Target: a mean nearest-neighbour distance of 2.179 Å, within 0.040 Å, among 12 crystals that contain hafnium. Each candidate is calculated separately with PET-OMat-S in UPET 0.3.1. Candidates and their known mean atomic mass:

```
candidate            mean atomic mass (u)
Hf4CN3 (Pm-3m)                      96.00
HfSi5Ge3C3 (P3m1)                   47.74
Hf3Ti2MoN6 (Pm)                     67.60
HfGeO4 (P-4m2)                      52.52
Hf2Fe4SnC (P4/mmm)                  88.89
HfAg3 (Cu3Au type)                 125.53
Li2HfMoO6 (R3)                      38.43
Hf2TiCN2 (P-3m1)                    74.15
Hf5CuSn3 (P6_3/mcm)                145.79
Hf4As4C (I4/mmm)                   113.96
HfIn2WO7 (Cm)                       64.00
SrHfBi6 (P4/mmm)                   190.00
```

Trend for crystals that contain hafnium from earlier results: higher mean atomic mass, mostly larger mean nearest-neighbour distance. The search follows this trend.

The search begins with Hf2TiCN2, for which the calculated mean nearest-neighbour distance is 2.233 Å. Too high. Moving to a lower mean atomic mass, HfIn2WO7 (64.00 u) is calculated next and gives 2.001 Å. By a linear estimate, the target corresponds to a mean atomic mass of roughly 71.79 u. Of those left, Hf3Ti2MoN6, at 67.60 u, is the closest and yields 2.158 Å. This crystal satisfies the tolerance for the target value 2.179 Å, which ends the search after three runs.